### Finding the share of Zr replaced by Nb for a target lattice parameter a in ZrC (rock salt)

The task is to find the share of Zr replaced by Nb that gives ZrC (rock salt) a lattice parameter a of 4.515 Å. The result may differ from the target by 0.010 Å. Each run uses LDA in GPAW. Calculations are available only at 0, 25, 50, 75 and 100 %.

We begin with a run at 100 %. This gives 4.416 Å. The first run was made at a setting at one end of the range, and its value was too low, so only settings on one side remain. The next run therefore uses 75 %, which gives 4.465 Å. A straight line through the last two runs reaches the target at about 49 %. The nearest available setting is 50 %. It gives 4.518 Å. The result falls inside the tolerance. The search is complete.

The following table collects every run described so far. The rows follow the order of the calculations.

```
share replaced (%)	a (Å)
100	4.416
75	4.465
50	4.518
```